Calculations with PBEsol in VASP are made one candidate at a time to find which of 11 crystals of space group P1 has a density of 0.9 g/cm³, within 0.2 g/cm³.

The candidates and their known mean atomic mass are as follows.

\begin{tabular}{lr}
\hline
candidate & mean atomic mass (u) \\
\hline
MgH2 & 9 \\
W7S16 & 78 \\
Al7GaO12 & 23 \\
H8C2O & 4 \\
CaScBr5 & 69 \\
VN2 & 26 \\
Nb2GeSb4 & 106 \\
K2AuH3 & 46 \\
Ga7ReAs8 & 80 \\
LiH & 4 \\
ZnS & 49 \\
\hline
\end{tabular}

As a guide, earlier data on crystals of space group P1 show that the density is mostly higher for those whose mean atomic mass is higher.

First, CaScBr5 is calculated. Its density is 3.5 g/cm³.

Too high. Moving to a lower mean atomic mass, the next candidate is VN2 (26 u), with a result of 5.9 g/cm³.

With VN2, the result moved away from the target instead of toward it. The mean atomic mass evidently does not account for everything, and the search continues. With the result too high, the search turns to a lower mean atomic mass. H8C2O, with 4 u, gives 0.8 g/cm³.

This matches the target within the tolerance, so this crystal is the one sought.